**Finding a crystal with the right density among crystals that contain nitrogen**

We have 13 crystals that contain nitrogen, and we want the one whose density comes to 5.29 g/cm³, give or take 0.30 g/cm³. Each candidate gets its own SevenNet-l3i5 calculation in SevenNet 0.13.0.

The mean atomic mass is known for each crystal on the list:

| candidate | structure | mean atomic mass (u) |
|---|---|---|
| Zr3CN2 | P-3m1 | 52 |
| Sc3InN4 | C2/c | 38 |
| ZrHfTaN3 | P3m1 | 82 |
| Co4N | Pm-3m | 50 |
| TiMoN2 | Pmm2 | 43 |
| MgZnSi2N4 | P2_1 | 25 |
| ScN | zinc blende | 29 |
| YSc2In2N5 | Cm | 48 |
| Si3Pb3N8 | R3 | 58 |
| Zr2VN3 | Immm | 46 |
| Sc5Al2N7 | C2/m | 27 |
| ScN | P6_3/mmc | 29 |
| ZrHf3N4 | Pm-3m | 85 |

To choose the next candidate, we lean on earlier results for crystals that contain nitrogen, which show that those with a higher mean atomic mass mostly have a higher density.

First up is TiMoN2, with a density of 6.99 g/cm³. The result exceeds the target. The next choice, ScN (zinc blende), has a lower mean atomic mass of 29 u and gives 3.34 g/cm³. From the last two results, a straight line says we need a mean atomic mass of roughly 36 u. Among the remaining crystals, Sc3InN4 is nearest with 38 u. Its result is 5.32 g/cm³. This is the crystal we were looking for, so the search ends here.